## Which of the crystals of three elements has the wanted minimum direct gap

Aim: among 13 crystals of three elements, find one with a minimum direct gap of 5.16 eV, within 0.10 eV. Candidates are calculated one by one with HSE06 in the unnamed plane-wave code. Before these calculations, the crystal structures had been relaxed with r2SCAN. Already known for all candidates is the mean atomic mass:

<table>
<tr><th>candidate</th><th>structure</th><th>mean atomic mass (u)</th></tr>
<tr><td>WTeO6</td><td>R-3</td><td>51</td></tr>
<tr><td>LaAlO3</td><td>R-3c</td><td>43</td></tr>
<tr><td>Mg2Nb2O7</td><td>C2/m</td><td>31</td></tr>
<tr><td>Sr6SnO8</td><td>Fm-3m</td><td>51</td></tr>
<tr><td>Ga3AlAs4</td><td>Amm2</td><td>67</td></tr>
<tr><td>ScAuC</td><td>P6_3mc</td><td>85</td></tr>
<tr><td>Sc2InN3</td><td>P-3m1</td><td>41</td></tr>
<tr><td>LiAlSe2</td><td>I-42d</td><td>48</td></tr>
<tr><td>HfGe3O8</td><td>Immm</td><td>44</td></tr>
<tr><td>LaTaO4</td><td>Cmc2_1</td><td>64</td></tr>
<tr><td>BaSrO4</td><td>Cmmm</td><td>48</td></tr>
<tr><td>HfWO5</td><td>I4mm</td><td>63</td></tr>
<tr><td>BaPb3O4</td><td>I4mm</td><td>103</td></tr>
</table>

Since a higher mean atomic mass has mostly meant a smaller minimum direct gap for crystals of three elements in earlier results, the next candidate is picked by its mean atomic mass.

The first candidate, Sc2InN3, gives 3.35 eV.

The result is too low. Next comes Mg2Nb2O7, whose mean atomic mass is lower (31 u). It gives 5.14 eV.

This crystal is the one the search was looking for.